PBEsol calculations in VASP locate the biaxial strain in the (001) plane that gives HfCoNiSi2 (I-4m2) a mean nearest-neighbour distance of 2.3707 Å, within 0.0020 Å. We can run calculations only at -2.4, -1.2, 0, +1.2 and +2.4 %.

A first calculation at +1.2 % returns 2.3638 Å.

The current result is too low, and stretching a crystal usually moves its atoms apart. The search therefore tries +2.4 % next and obtains 2.3713 Å.

The result lies within the tolerance, which ends the search after two runs.